Task: find the strain along [1-100] under uniaxial stress at which the band gap of W3Te4Se2 (P3m1) reaches 0.38 eV, within 0.01 eV. Each run calculates the band gap with SCAN in VASP. All calculations use structures relaxed earlier with r2SCAN+rVV10. Only the settings -1.6, -0.8, 0, +0.8 and +1.6 % are available for runs.

Starting at +0.8 %, the result is 0.32 eV. To find the direction from a result that is too low, a second run is made at +1.6 %, giving 0.28 eV. Since the last step led away from the target, the search turns to -0.8 %, which gives 0.39 eV. The tolerance is met, which completes the search after three runs. Interpolation between the runs puts an exact 0.38 eV at about -0.571 %.

The complete list of runs, in chronological order, is as follows.

```
strain (%),band gap (eV)
0.8,0.32
1.6,0.28
-0.8,0.39
```